## Strain along [11-20] under uniaxial stress and the density of InAuO2 (P6_3/mmc): locating a target value

Exercise: at which strain along [11-20] under uniaxial stress does the density of InAuO2 (P6_3/mmc) reach 9.681 g/cm³, within 0.010 g/cm³? We answer this with calculations using PBEsol in VASP 6.6.1. The allowed settings are -2.4, -1.2, 0, +1.2 and +2.4 %. We cannot run a calculation at any other setting.

The first setting is 0 %. The value there is 9.732 g/cm³. The value so far is too high. We know that stretching a crystal usually lowers its density. So the next setting is +2.4 %, on the side this points to. It gives 9.627 g/cm³. Fit a straight line to the last two points. The target falls at about +1.2 %. So the next run is at +1.2 %. It gives 9.679 g/cm³. The target of 9.681 g/cm³ is reached within the tolerance. The search ends after three runs.